**How strain along a shortest lattice vector under uniaxial stress controls the band gap of GaSe (single layer)**

The task: find the strain along a shortest lattice vector under uniaxial stress at which the band gap of GaSe (single layer) comes to 1.86 eV, within 0.01 eV. The runs use PBE in GPAW 26.7.0. We may pick from -1, -0.5, 0, +0.5 and +1 %. No other setting can be run.

The search begins at 0 %, with a result of 1.82 eV. Below target. To learn which way to move, a second run is made at +0.5 %. It gives 1.78 eV. A straight line through the last two runs reaches the target near -0.50 %. The closest available setting is -0.5 %. It gives 1.86 eV. Close enough. The target of 1.86 eV is reached, and the search ends after three runs.